We searched 14 films that contain indium for a surface energy of 1.28 J/m² (tolerance 0.02 J/m²), calculating one candidate after another with r2SCAN in VASP. The table gives the mean nearest-neighbour distance of each candidate, taken from earlier calculations.

| candidate | crystal structure | film | mean nearest-neighbour distance (Å) |
|---|---|---|---|
| Ga3In2As4P(11-20) | R3m | 6.1 Å | 2.45 |
| Ga2InAu2(0001) | P6_3/mmc | 12.8 Å | 2.63 |
| AgInTe2(110) | I-42d | 6.8 Å | 2.75 |
| ZnIn4P4S(11-20) | R3m | 6.2 Å | 2.45 |
| In3SbAsP(010) | Imm2 | 6.6 Å | 2.64 |
| GaIn3P4(010) | Cm | 8.1 Å | 2.43 |
| In5As4P(100) | I-4m2 | 6.4 Å | 2.61 |
| In3As2P(100) | I-4m2 | 6.4 Å | 2.59 |
| In2O3(0001) | R-3c | 7.4 Å | 2.07 |
| GaIn2Sb3(010) | Imm2 | 20.3 Å | 2.73 |
| In2AsN(100) | Pmn2_1 | 7.8 Å | 2.23 |
| Al2InP3(100) | Imm2 | 7.9 Å | 2.36 |
| InN(001) | rock salt | 14.0 Å | 2.32 |
| Li2InNi(110) | F-43m | 4.3 Å | 2.54 |

Earlier results for films that contain indium suggest that the surface energy is mostly lower where the mean nearest-neighbour distance is larger, and the search uses this as a guide.

The first candidate is GaIn2Sb3(010), with a surface energy of 0.48 J/m².

The result is below the target, so we moved to In2O3(0001), whose mean nearest-neighbour distance is smaller at 2.07 Å. It gives 1.29 J/m².

That identifies the crystal sought, and no further candidates are needed.